Finding the pressure that gives ZnAu (CsCl type) the wanted mean nearest-neighbour distance

At what pressure does the mean nearest-neighbour distance of ZnAu (CsCl type) come to 2.7396 Å (within 0.0060 Å)? To find out, we ran PET-OMat-S calculations in UPET. Runs can only be done at the following settings: 0, 4, 8 and 12 GPa.

The first result, at 0 GPa, is 2.7588 Å.
The value so far is too high. Since pressure usually brings the atoms closer together, the next setting to try is 4 GPa, and it gives 2.7283 Å.
This search finishes without a setting inside the tolerance. The closest result is 2.7283 Å, from 4 GPa. The target of 2.7396 Å falls between the results of the neighbouring settings 0 GPa and 4 GPa, and a straight-line estimate places it near 2.5 GPa.